### Tuning the density of Re3B (Cmcm) by strain along [100] under uniaxial stress

We looked for the strain along [100] under uniaxial stress at which Re3B (Cmcm) has a density of 18.868 g/cm³, to within 0.007 g/cm³, using PET-OMat-S in UPET. Only the settings -2.4, -1.6, -0.8 and 0 % were available for the runs.

A first run was made at 0 % and gave 18.780 g/cm³.

Because stretching a crystal usually lowers its density and the last result was too low, the next setting followed directly: -1.6 %. Its run gave 18.868 g/cm³. It lay within the tolerance, and the search stopped there.